Question: which of the 11 films that contain indium reaches an electron affinity of 4.00 eV, within 0.04 eV? It is answered by calculating one candidate at a time with r2SCAN+D3(BJ) in VASP. All structures come from an earlier relaxation with PBE, a different method.

Earlier calculations give the following values of band gap for the candidates.

| candidate | crystal structure | film | band gap (eV) |
|---|---|---|---|
| In2SeS2(100) | C2 | 4.9 Å | 1.08 |
| In2SbAs(110) | – | 9 Å, As at the surface | 0.79 |
| AgInTe2(100) | P-42_1m | 11.0 Å | 0.58 |
| In3SbP2(100) | I-4m2 | 8.8 Å | 0.90 |
| AlIn2AsP2(11-20) | P3m1 | 4.2 Å | 2.17 |
| AlInSbP(11-20) | P3m1 | 6.4 Å | 0.52 |
| InAs(110) | – | 9 Å, As at the surface | 1.07 |
| InSb(110) | – | 9 Å, Sb at the surface | 0.95 |
| In2PN(11-20) | P3m1 | 7.8 Å | 0.84 |
| AlGaInAs3(11-20) | P3m1 | 8.3 Å | 1.48 |
| In2AsP(11-20) | R3m | 8.6 Å | 1.30 |

Earlier results for films that contain indium show that those with a larger band gap mostly have a smaller electron affinity. This guides the choice of the next candidate.

1. The first candidate is AlIn2AsP2(11-20), with an electron affinity of 3.58 eV.
2. That is too low, so a crystal with a smaller band gap comes next: In2AsP(11-20), with a band gap of 1.30 eV. It gives 4.02 eV.

That matches the target of 4.00 eV, and the search stops after two runs.